**Crystals of two elements: screening for a target Fermi velocity**

Target for this search: a Fermi velocity of 4.15 ×10⁵ m/s, within 0.20 ×10⁵ m/s, among 11 crystals of two elements. The candidates are calculated one by one with PBEsol in VASP 6.6.1. From previous calculations, the following values of the volume per atom are known for the candidates.

```
candidate     structure  volume per atom (Å³)
CeC           rock salt                  16.8
RuW              P4/nmm                  14.6
CuSe          rock salt                  16.1
NiSe          rock salt                  14.7
Zr3Ag            I4/mmm                  20.5
GaSb               Immm                  22.7
CoH3          ReO3 type                   7.4
Co2P       antifluorite                  11.0
CoRu          CsCl type                  12.0
NiO         zinc blende                  10.6
Co3Cu              Pmmm                  10.6
```

For crystals of two elements, previous results indicate that the Fermi velocity is mostly higher when the volume per atom is larger. This is used to order the candidates.

For CuSe, the first candidate, the calculation gave 8.58 ×10⁵ m/s.

As the value is too high, the search moved to a smaller volume per atom, choosing NiO (10.6 Å³). The calculation gave 2.68 ×10⁵ m/s.

The straight line through the two latest results met the target at a volume per atom of about 12.0 Å³, and CoRu, at 12.0 Å³, was the nearest candidate left. It gave 3.14 ×10⁵ m/s.

Drawing a straight line through the previous two results pointed to a volume per atom of about 15.1 Å³. Among those left, NiSe (14.7 Å³) was closest. Its result was 7.08 ×10⁵ m/s.

The value lies above the target. The next calculation was for RuW, which has a smaller volume per atom (14.6 Å³), and the result was 4.10 ×10⁵ m/s.

This identifies the crystal in question, and no further candidates were examined.